The aim is to identify, among 12 films that contain silicon, one whose ionisation energy equals 5.144 eV within 0.100 eV. Each candidate is calculated separately in GPAW 26.7.0 using PBE0@PBE. Relaxation of the crystal structures had been carried out beforehand with PBEsol.

Previous calculations give the following values of the band gap for the candidates.

```
candidate,crystal structure,film,band gap (eV)
SiGe(110),zinc blende,"11.7 Å, H-capped",2.20
SnSiO4(100),Pmn2_1,5.9 Å,3.86
SiS2(110),I-42d,7.6 Å,4.15
Si2Ge2PN3O2(100),–,"10 Å, P at the surface",3.73
LaTaSi2O8(100),I-4m2,10.3 Å,5.70
Si3H(111),–,"9 Å, H-capped, H at the surface",2.35
Hf3SiO8(100),Cmmm,9.9 Å,4.46
SiTe2(110),I-42d,6.7 Å,2.26
Si3Ge(001),P2/m,"13.4 Å, H-capped",1.97
MgSiN2(010),Pna2_1,9.7 Å,4.96
Si3Ge2(001),C2/m,"16.0 Å, H-capped",2.16
Si3F(111),–,"9 Å, H-capped, F at the surface",2.15
```

For films that contain silicon, previous results show a tendency for the ionisation energy to be higher where the band gap is larger. This is used to guide the search.

MgSiN2(010) is taken as the starting candidate, and its ionisation energy is found to be 6.811 eV. That is too high, so the next candidate has a smaller band gap: Si2Ge2PN3O2(100), at 3.73 eV. It gives 6.719 eV. Too high, so SiTe2(110) is tried next, with a smaller band gap of 2.26 eV. Its result is 5.851 eV. With the value too high, Si3Ge(001) is chosen next for its smaller band gap of 1.97 eV. The calculation returns 5.103 eV. The deviation from the target is within the tolerance, which identifies this crystal as the one sought.